The question is at which biaxial strain in the (010) plane the volume per atom of NbPb2SbO6 (Amm2) reaches 19.28 Å³, within 0.04 Å³. Calculations with PBE in Quantum ESPRESSO answer it. The permitted settings are -1, 0, +1 and +2 %. Runs at other settings are not possible.

A first calculation at +2 % yields 19.91 Å³. The value so far is too high. It is known that stretching a crystal usually gives it more volume. The next setting is chosen on the side this points to. That setting is 0 %. It gives 19.26 Å³. The result matches the target of 19.28 Å³ within the tolerance. The search stops after two runs. Interpolation between the runs puts exactly 19.28 Å³ at about +0.06 %.